The task is to find the thickness of a film with (100) faces at which NbVN2 (Imm2) has a mean nearest-neighbour distance of 2.008 Å, to within 0.002 Å. The answer is sought through PBEsol calculations in VASP. Only the settings 4.3, 5.7, 7.1 and 8.5 Å may be used for the runs.

Starting at 8.5 Å, one obtains 2.052 Å. At the extreme setting used first, the value was too high. This leaves only the settings on one side to be tried. The run at 7.1 Å gives 2.042 Å. Further along in the same direction, at 5.7 Å, the result is 2.016 Å. Since the last step helped but fell short, the setting is taken further, to 4.3 Å, where the result is 2.008 Å. The result meets the target within the tolerance, and the search stops here, after four runs.